# Tuning the density of MgTi2GeO6 (R3) through the biaxial strain in the (11-20) plane

Our aim is a density of 4.264 g/cm³ for MgTi2GeO6 (R3), within 0.010 g/cm³, by choosing the biaxial strain in the (11-20) plane. We find the right setting through SevenNet-0+D3(BJ) calculations done with SevenNet 0.13.0. Calculations can be run only at the settings -3, -1.5, +1.5 and +3 %.

The first run, at +3 %, gives 4.175 g/cm³.

We know that stretching a crystal usually lowers its density. With the current value too low, this points to −1.5 % as the next setting, and the run there gives 4.383 g/cm³.

Fitting a straight line to the last two points, we expect the target at roughly +1.1 %. The closest available choice, +1.5 %, yields 4.259 g/cm³.

The result is within the tolerance of the target value, so no further runs are needed. In total the search took three runs.